# Strain along [100] under uniaxial stress and the transverse strain of LaYAu2Bi4 (P4mm)

For LaYAu2Bi4 (P4mm), the strain along [100] under uniaxial stress is varied until the transverse strain reaches 0.7 %, within 0.1 %. Each value comes from PET-OMat-S in UPET 0.3.1. The calculations can be run at -2, -1, +1 and +2 % and at no other settings.

At -1 %, the calculation gives 0.4 %. A crystal that is stretched in one direction usually shrinks across it. With the value so far too low, the search continues at -2 %, which yields 0.7 %. With this result inside the tolerance, the search is complete.